At which pressure does the density of Ba2HfTiO6 (Fm-3m) come to 7.42 g/cm³, within 0.02 g/cm³? The question was answered with PBE calculations carried out in VASP. Runs are available at 0, 3, 6 and 12 GPa and at no other settings, which means the setting in question can only be one of these.

The first run, at 0 GPa, gives 7.17 g/cm³. It is known that pressure raises the density. With the current value too low, this pointed the search toward 3 GPa, and the run there gave 7.30 g/cm³. Drawing a straight line through the two most recent points puts the target at roughly 5.8 GPa, and the run at 6 GPa, the nearest available setting, yields 7.42 g/cm³. That is close enough to 7.42 g/cm³ to fall within the tolerance, and no further runs were needed.